Task: find the strain along [001] under uniaxial stress at which InAs (zinc blende) has a mean nearest-neighbour distance of 2.6398 Å (tolerance 0.0006 Å). Method: r2SCAN, in the unnamed code. Runs can be made only at -2.4, -1.2, 0, +1.2 and +2.4 %.

Starting at +2.4 %: 2.6526 Å. The value is too high. Given that stretching a crystal usually moves its atoms apart, the appropriate next setting is +1.2 %. The run with +1.2 % gives 2.6484 Å. The last two runs, joined by a straight line, put the target near -1.3 %. Run at -1.2 %, the closest available: 2.6421 Å. Estimate (straight line, last two runs): -2.1 %. Available setting closest to it: -2.4 %, with 2.6398 Å. This is within the tolerance, and the search ends.